### Which biaxial strain in the (001) plane gives SnBr2 (Pnma) the right minimum direct gap

Here we're looking for the biaxial strain in the (001) plane that gives SnBr2 (Pnma) a minimum direct gap of 2.30 eV, within 0.01 eV. The calculations are done with rev-vdW-DF2 in VASP. We can only run it at -3.6, -2.4, -1.2 and 0 %, so those are the settings to pick from.

Our first run is at 0 %, and it comes out at 2.41 eV. Too high on the first try, and that was at the end of the range, so there is nothing further in that direction. We go to −2.4 %, which comes out at 2.34 eV. From a straight line through the last two runs, the target should be around −3.8 %. We run at −3.6 %, the nearest available setting, and get 2.30 eV. So we're within the tolerance, and that ends the search.

All the runs we just went through are collected below, in the order they were made.

```
strain (%),minimum direct gap (eV)
0,2.41
-2.4,2.34
-3.6,2.30
```